### Using the thickness of a film with (11-20) faces to bring the mean nearest-neighbour distance of TiAl (WC type) to a wanted value

Using LAMMPS 22 Jul 2025 and EAM, we search for the thickness of a film with (11-20) faces at which TiAl (WC type) reaches a mean nearest-neighbour distance of 2.7686 Å within 0.0020 Å. Calculations are available only at the following settings: 5.8, 7.2, 8.6 and 10.1 Å.

A first calculation at 10.1 Å returns 2.7810 Å.
Here the first result is too high, and it came from an extreme setting. That leaves settings on one side only. Taking 8.6 Å next, we obtain 2.7699 Å.
We have reached the target of 2.7686 Å within the tolerance, so we stop.